### Which of the crystals that contain germanium meets the band gap target

Goal: find which of 15 crystals that contain germanium has a band gap of 2.89 eV, within 0.10 eV. The band gap is calculated for one candidate at a time with PBE in Quantum ESPRESSO. The crystal structures had been relaxed with PBEsol before these calculations.

The mean atomic mass is already known for every candidate and is listed below.

| candidate | mean atomic mass (u) |
|---|---|
| Pt4SiGe3 (Pm) | 128.3 |
| Si3GeO8 (P321) | 23.7 |
| Ge2SiN4 (P2_1/m) | 32.8 |
| TaSiGe (I4mm) | 93.9 |
| Ge2SiN4 (Imma) | 32.8 |
| WSiGe (P4/nmm) | 94.9 |
| Pt2SiGe (P4mm) | 122.7 |
| Zr2Si3Ge (C2) | 56.6 |
| ZrHfGeSnO8 (Pm) | 49.1 |
| Pd2Ge (P-62m) | 95.2 |
| Ti2GeSnO8 (P-1) | 34.6 |
| Si7Ge (R3m) | 33.7 |
| PtGeF6 (R-3m) | 47.7 |
| SiGe4Sn3 (P-43m) | 84.3 |
| Ag2Ge2O3 (R-3m) | 58.4 |

Guide for the choice: in earlier results for crystals that contain germanium, mean atomic mass and band gap mostly move in opposite directions, a higher mean atomic mass with a smaller band gap. The first candidate is Zr2Si3Ge. Its band gap comes out as 0.00 eV. Since the value is too low, Si3GeO8 is tried next for its lower mean atomic mass of 23.7 u. It gives 4.53 eV. Following a straight line through the last two results, a mean atomic mass of about 35.6 u should fit. Ti2GeSnO8, with 34.6 u, is the nearest remaining and gives 1.65 eV. To raise the result, the next crystal has a lower mean atomic mass: Ge2SiN4 (P2_1/m), at 32.8 u. Its calculation gives 2.96 eV. That matches the target of 2.89 eV within the tolerance. Search done after four runs.